# Determination of the pressure that yields a target minimum direct gap in ZnCd3S4 (P-43m)

Using PySCF at the PBEsol0 level, we search for the pressure at which the minimum direct gap of ZnCd3S4 (P-43m) equals 2.926 eV within 0.009 eV. Structural relaxation preceded the present calculations and was carried out with LDA. The set of settings at which runs were possible comprises 0, 1.5, 3, 4.5 and 6 GPa and no others.

At 0 GPa, the first result is 2.868 eV.

A result that is too low at the outermost setting leaves only one direction open. The subsequent run therefore used 1.5 GPa, for which the value was 2.926 eV. The value thus meets the target of 2.926 eV within the stated tolerance, and the search ends here after two runs.